# Which strain along [0001] under uniaxial stress gives BeO (wurtzite) the band gap we want?

I want the band gap of BeO (wurtzite) to come to 7.507 eV, within 0.006 eV, and I search for the strain along [0001] under uniaxial stress that achieves this with PBEsol calculations in VASP. For this exercise, runs are possible at -1.6, -0.8, 0, +0.8 and +1.6 % only.

Starting at 0 %, I obtain 7.469 eV.
This is too low, and one run does not tell me which way to go. So I make a second run at +1.6 %, which gives 7.323 eV.
The result moved the wrong way, so I turn around and run at -0.8 %. I get 7.491 eV.
Still not far enough, although the direction is right. The run at -1.6 % gives 7.505 eV.
This is within the tolerance of the target, so I stop here after four runs.

For reference, I collect every run from the steps above in the following table, in the order in which they were made.

```
strain (%)  band gap (eV)
0                   7.469
1.6                 7.323
-0.8                7.491
-1.6                7.505
```